At which strain along the line at right angles to a shortest lattice vector under uniaxial stress does the band gap of ZrSn3S8 (single layer) come to 0.596 eV, within a tolerance of 0.008 eV? This is established through calculations with PBE using GPAW 26.7.0 with local orbitals. Calculations can be performed only at the following settings: -1.5, -0.75, 0, +0.75 and +1.5 %.

The starting point is 0 %, which gives 0.674 eV. As the value is too high and the direction of change is not yet known, a second run at -0.75 % is performed, with a result of 0.717 eV. According to a linear estimate from the last two runs, the target lies at about +1.36 %. The calculation is carried out at +1.5 %, the nearest available setting, and produces 0.598 eV. The result is therefore close enough to the target of 0.596 eV, and the search ends after three runs.

The following table summarizes all runs in the order in which they were performed.

| strain (%) | band gap (eV) |
|---|---|
| 0 | 0.674 |
| -0.75 | 0.717 |
| 1.5 | 0.598 |